The task is to find, among 8 crystals of three elements, a crystal with a minimum direct gap of 2.26 eV, within 0.30 eV. The minimum direct gap is computed for one candidate after another, using HSE06 in the unnamed plane-wave code. The geometries used here come from an earlier relaxation with PBEsol.

We already have the mean atomic mass for each crystal. It is shown in the table.

```
candidate         structure  mean atomic mass (u)
RbGeI3     cubic perovskite                107.76
RbZnF3     cubic perovskite                 41.57
Sc2SeO2              I4/mmm                 40.18
MoPbO5                 Amm2                 54.73
TiNiSi         half-Heusler                 44.88
Si4GeSn3                 Cm                 67.64
AlHO2                  Pa-3                 15.00
LaY3O6                 P3m1                 50.16
```

We can use a trend found in earlier results for crystals of three elements. In these crystals, the minimum direct gap is mostly smaller where the mean atomic mass is higher. That guides our choice.

A first calculation for AlHO2 yields a minimum direct gap of 7.31 eV.

Too high. Next comes Si4GeSn3, with a higher mean atomic mass of 67.64 u. It yields 0.62 eV.

A straight line through the last two results puts the target at a mean atomic mass of about 54.74 u. Of the remaining crystals, MoPbO5 comes nearest, with 54.73 u. It gives 1.75 eV.

The linear estimate gives a mean atomic mass of 48.90 u. The best match left is LaY3O6, at 50.16 u. The calculation gives 5.90 eV.

Consider the range that the search rule and the earlier results allow. The wanted mean atomic mass lies between 50.16 u and 54.73 u. We check the untried candidates against this range. None of them falls inside it. The best result remains 1.75 eV, obtained for MoPbO5.